At which strain along [100] under uniaxial stress does the transverse strain of SrCaMn2Bi4 (P4mm) reach -0.891 %, within 0.090 %? Calculations with PBE in VASP answer this. We are restricted to runs at -2.4, -1.2, +1.2 and +2.4 %.

The search begins with a run at +1.2 %, which gives -0.428 %. The value so far is too high. Since a crystal that is stretched in one direction usually shrinks across it, the next setting to try is +2.4 %, which gives -0.867 %. That result is close enough to -0.891 %, and the search stops after two runs.